### Screening films that contain gallium by electron affinity

The question: which of 11 films that contain gallium has an electron affinity of 3.57 eV, within 0.05 eV? The electron affinity is calculated with r2SCAN in VASP, for one candidate at a time. Structural relaxation was done first, with PBE, not with the method used for the values here. Earlier calculations give the band gap of each candidate. They are listed below.

```
candidate           crystal structure                    film  band gap (eV)
Al3GaPN3(11-20)                  P3m1                   5.0 Å            1.5
Al6Ga4Sb5As5(100)                   –  8 Å, Sb at the surface            0.8
Ga2SbP(110)                         –   9 Å, P at the surface            0.5
Al2Ga2InAs5(11-20)                R3m                   4.1 Å            2.0
Li2AlGaO4(010)                   C2/m                   7.2 Å            3.1
Al2GaB3P3N3(10-10)               P31m                  14.3 Å            1.6
Ga3In2P5(010)                      Cm                   4.0 Å            2.1
GaIn3Sb4(010)                      Cm                   6.9 Å            0.4
GaInTe2(11-20)                   R-3m                   4.3 Å            0.8
GaP(110)                  zinc blende                   5.8 Å            0.7
Ga5Sb2As2P(100)                  Imm2                   8.3 Å            1.2
```

Earlier results for films that contain gallium show a pattern. Those with a larger band gap mostly have a smaller electron affinity. This guides our choice.

Our first choice is Al6Ga4Sb5As5(100). The calculation gives 3.99 eV. Too high. The next candidate should have a larger band gap. We take Al3GaPN3(11-20) (1.5 eV), which gives 3.85 eV. The last two results, joined by a straight line, point to a band gap of roughly 2.9 eV. Next: Li2AlGaO4(010) (3.1 eV), result 3.04 eV. Drawing a straight line through the last two results suggests a band gap of about 2.1 eV. Next is Ga3In2P5(010), which comes nearest with 2.1 eV. It returns 3.59 eV. That is the crystal we wanted. It took four runs.